**The density of Si5GeN8 (Cc) as a function of the biaxial strain in the (001) plane**

The question here is which biaxial strain in the (001) plane brings the density of Si5GeN8 (Cc) to 3.646 g/cm³ within 0.008 g/cm³, and we address it with r2SCAN in VASP. Only the settings -1, 0, +1 and +2 % were available for the calculations, and any answer must be drawn from them.

At 0 %, the initial run gives 3.594 g/cm³.

The value so far was too low. Because stretching a crystal usually lowers its density, the next run used −1 %, which gave 3.647 g/cm³. This lies within the tolerance, so the search ends here.